**Which thickness of a film with (10-10) faces gives ZnTe (wurtzite) the wanted band gap**

For ZnTe (wurtzite), the thickness of a film with (10-10) faces is changed until the band gap comes to 3.047 eV, within 0.030 eV. Method: HSE06@PBE. Program: GPAW 26.7.0. The crystal structures come from an earlier relaxation with PBEsol. Runs are available only at 3.7, 7.4, 11.1 and 14.8 Å.

First run: 14.8 Å, giving 2.470 eV. Since the first value was too low and came from an end setting, the search can only move one way. It moves to 11.1 Å, which gives 2.557 eV. Right direction, but not far enough. So the next run is at 7.4 Å. Result: 2.629 eV. That step was too small. The next run goes further, to 3.7 Å. It gives 3.056 eV. This is within the tolerance. The search ends.